Matching a target mean nearest-neighbour distance within a set of crystals that contain selenium

Using WC in SIESTA 5.4.2, we look for a crystal with a mean nearest-neighbour distance of 2.457 Å, within 0.030 Å, among 10 crystals that contain selenium. The candidates are calculated one by one. Before starting, here is the mean atomic mass of every candidate:

```
candidate    structure  mean atomic mass (u)
GaIn3Te2Se2       F222                103.42
Sn2Sb2Se5           Cm                 97.31
Zn3Pb3Se4S2       P4mm                 99.81
Cd2SeS           P-4m2                 83.96
Ti3Se2O4            C2                 40.62
Al2GaInSe6          R3                 71.23
Sn3Te2Se        I4/mmm                115.05
Zn3SeS2         P6_3mc                 56.54
HfSe2           Pca2_1                112.14
Pb4TeSe2S         Pmm2                143.30
```

Earlier results tell us something useful here: among crystals that contain selenium, the mean nearest-neighbour distance is mostly larger when the mean atomic mass is higher. The choice of candidates follows this trend. Starting with GaIn3Te2Se2, we get a mean nearest-neighbour distance of 2.890 Å. The value is too high, so we choose Al2GaInSe6, which has a lower mean atomic mass of 71.23 u. The calculation gives 2.564 Å. The last two results, joined by a straight line, point to a mean atomic mass of about 60.66 u. Among those left, Zn3SeS2 is closest at 56.54 u. It gives 2.354 Å. This is where the search stops without a match. Going by the results so far and the rule we used to pick candidates, the crystal we want should have a mean atomic mass between 56.54 u and 71.23 u. None of the untried candidates falls in that window. The closest we got was Zn3SeS2, with 2.354 Å.